## Which of the crystals that contain oxygen had the band gap we wanted

Among 10 crystals that contain oxygen, we looked for a crystal whose band gap came to 2.571 eV, to within 0.200 eV, running r2SCAN in VASP for one candidate at a time. Before any of this, the crystal structures had been relaxed with LDA.

This was the mean atomic mass we already knew for each candidate:

| candidate | structure | mean atomic mass (u) |
|---|---|---|
| Ta2O5 | C2/m | 63 |
| Hf2TiSiO8 | I-4m2 | 47 |
| MgZnGe2O6 | R3 | 33 |
| AgIrO3 | Fd-3m | 70 |
| TiVO4 | P2_1/c | 27 |
| Ta2O5 | I4/mmm | 63 |
| ZrHfSiO6 | P2 | 44 |
| Al2O3 | C2/m | 20 |
| Ba2HfTiO6 | P4/mmm | 60 |
| BaZr2PbO6 | Cm | 62 |

We relied on a trend from earlier results for crystals that contain oxygen: a higher mean atomic mass mostly came with a smaller band gap.

The search began with ZrHfSiO6, at 5.209 eV. That was too high, so the next crystal had a higher mean atomic mass. It was Ta2O5 (C2/m), with 63 u, and it gave 2.565 eV. So this crystal was the one, and the search ended.